Among 8 crystals of space group P3m1 that contain oxygen, one is sought whose transverse speed of sound lies within 0.04 km/s of 2.59 km/s. Candidates are calculated one after the other, using MACE-MPA-0 in MACE.

Known values of mean atomic mass for the candidates:

| candidate | mean atomic mass (u) |
|---|---|
| MgCu5O6 | 36.5 |
| LaCeO3 | 65.4 |
| Mg4HfGeO8 | 34.0 |
| MgZnO2 | 30.4 |
| YCuTeO | 74.0 |
| MgZn4Cd3O8 | 46.9 |
| CdCo7O8 | 40.8 |
| HfHgCO | 101.8 |

Earlier data on crystals of space group P3m1 that contain oxygen link the mean atomic mass to the transverse speed of sound. A higher mean atomic mass there mostly means a lower transverse speed of sound. This directs the search.

Starting with YCuTeO gives 1.77 km/s. Below the target. The search turns to MgCu5O6, whose mean atomic mass is 36.5 u, a lower value. Its result is 1.90 km/s. The value falls short. Moving to a lower mean atomic mass, the next candidate is MgZnO2 (30.4 u). It gives 3.24 km/s. A straight line through the last two results puts the target at a mean atomic mass of about 33.4 u. Of the candidates left, Mg4HfGeO8 comes nearest, with 34.0 u. It gives 2.66 km/s. This search ends with no crystal found. It used four runs. The wanted mean atomic mass is expected between 34.0 u and 36.5 u, based on the results and the search rule. The candidates not yet computed all fall outside that range. The best result is 2.66 km/s, obtained for Mg4HfGeO8.